For In5AsP4 (I-4m2), I need the biaxial strain in the (001) plane that brings the band gap to 0.817 eV, within 0.005 eV. The runs use r2SCAN in VASP. My choice is limited to -1.5, -0.75, 0, +0.75 and +1.5 %.

Starting point +1.5 %. Result: 0.662 eV. I started at one end of the available settings and the value was too low. Every remaining setting lies on one side. With 0 % the value is 0.815 eV. That meets the target: 0 %, with 0.815 eV.